**PbF2 (fluorite): dependence of the minimum optical phonon frequency on pressure**

Calculations with PBEsol in VASP 6.6.1 were used to find the pressure that brings the minimum optical phonon frequency of PbF2 (fluorite) to 172 cm⁻¹ within 3 cm⁻¹. Calculations are available only at 5, 10, 15 and 20 GPa.

Starting at 5 GPa, the calculation gives 147 cm⁻¹. An end setting was used first and its value is too low. Only one side is left to search, and 10 GPa comes next, with 172 cm⁻¹. This value lies within the tolerance of the target, and the search stops here.